**Locating the wanted change in volume per atom among point defects in crystals that contain selenium**

The search covers 10 point defects in crystals that contain selenium and looks for a change in volume per atom of 2.1 % within 0.2 %. Each candidate is calculated in turn with PBE+D3(BJ) in the unnamed plane-wave code.

From earlier calculations, the candidates have the following values of distance to the site's neighbours:

| candidate | crystal structure | defect | mean distance to neighbours (Å) |
|---|---|---|---|
| Mo2Te3Se | P3m1 | As-doped, cell of 24 atoms | 2.5401 |
| Cu2TeSe | Pmm2 | In-doped, cell of 32 atoms | 2.8367 |
| Ga3InSeS3 | P3m1 | As-doped, cell of 32 atoms | 2.3965 |
| Hf2TeSe2S | P3m1 | P-doped, cell of 24 atoms | 2.5348 |
| SnSeS | P3m1 | Br-doped, cell of 27 atoms | 2.8967 |
| HfSeS | Cm | 5.56% Sb | 2.8673 |
| GeSnSe4 | P-3m1 | Al-doped, cell of 24 atoms | 2.5862 |
| Hf2Te2SeS | Cm | As-doped, cell of 36 atoms | 2.6300 |
| TaSe2 | P6_3/mmc | Bi-doped, cell of 24 atoms | 2.8149 |
| ZrTiSe2S2 | P3m1 | Br-doped, cell of 24 atoms | 2.6836 |

Within point defects in crystals that contain selenium, candidates with a larger distance to the site's neighbours have mostly shown a larger change in volume per atom in earlier results, which directs the selection.

Bi-doped TaSe2 comes first and gives 4.0 %. Next, with a smaller distance to the site's neighbours: Br-doped ZrTiSe2S2 (2.6836 Å), giving 2.2 %. This crystal is the match, found after two runs.